At which biaxial strain in the (001) plane does the minimum direct gap of Ge3Sn5O8 (Imm2) equal 0.766 eV, within 0.010 eV? Calculations with r2SCAN+rVV10 in the unnamed plane-wave code settle it. Only 0, +0.75, +1.5 and +2.25 % can be used. Other settings are not available for runs.

At +2.25 %, the first calculation gives 0.963 eV. No setting lies past the one used first. That first value was too high. The search can therefore move in one direction only. It moves to +0.75 %, which gives 0.768 eV. The result meets the target of 0.766 eV within the tolerance. The search stops after two runs.